Question: at which pressure does the maximum zone-centre phonon frequency without LO shift of NbC (rock salt) reach 558.1 cm⁻¹, within 1.0 cm⁻¹? Answered by calculations with PBEsol in VASP 6.6.1. Restriction: the setting is limited to 0, 2.5, 5 and 7.5 GPa.

At 2.5 GPa, the first run gives 550.4 cm⁻¹. Since the value is too low and one run cannot show the direction, the next run is at 5 GPa. It gives 558.3 cm⁻¹. The result lies within the tolerance around the target 558.1 cm⁻¹. The search stops after two runs.